The task is to find the share of Si replaced by Sn that brings the lattice parameter c of SiGe (wurtzite) to 6.65 Å, within 0.03 Å. Each run uses r2SCAN in the unnamed code. Only the settings 0, 33.3, 50, 83.3 and 100 % are available for this search.

A first run at 50 % returns 6.77 Å. The value is too high, and a single run gives no direction, so the next run uses 100 %. It yields 7.12 Å. A straight line through the two latest results meets the target near 33 %. The closest available setting is 33.3 %, which gives 6.66 Å. With this result inside the tolerance, the search concludes after three runs.

For reference, the table lists each run in the order in which it was performed.

```
share replaced (%)	c (Å)
50	6.77
100	7.12
33.3	6.66
```